A density of 5.184 g/cm³, to within 0.090 g/cm³, is wanted from among 10 crystals of space group I4/m that contain oxygen. The density is worked out in SevenNet with SevenNet-0, one crystal at a time. The mean atomic mass of each candidate is already known and is listed below.

| candidate | mean atomic mass (u) |
|---|---|
| Sr2ZrTiO6 | 41 |
| HfCd2PbO6 | 71 |
| Sr2TiSnO6 | 44 |
| Sr2HfPbO6 | 66 |
| Mg2ZrHfO6 | 41 |
| Sr2HfSnO6 | 57 |
| Ca2ZrRuO6 | 37 |
| Sr2ZrSnO6 | 48 |
| Sr2CuWO6 | 52 |
| Ba2CaWO6 | 59 |

For crystals of space group I4/m that contain oxygen, earlier results link a higher mean atomic mass with a higher density in most cases. That trend steers the choice of candidate.

The first candidate is Sr2ZrSnO6, with a density of 5.675 g/cm³.

Too high. The next candidate should have a lower mean atomic mass, so Sr2TiSnO6 (44 u) is tried. It gives 5.601 g/cm³.

Since the value is too high, Sr2ZrTiO6 is chosen for its lower mean atomic mass of 41 u. Its result is 5.122 g/cm³.

That result meets the target of 5.184 g/cm³, and the search stops after three runs.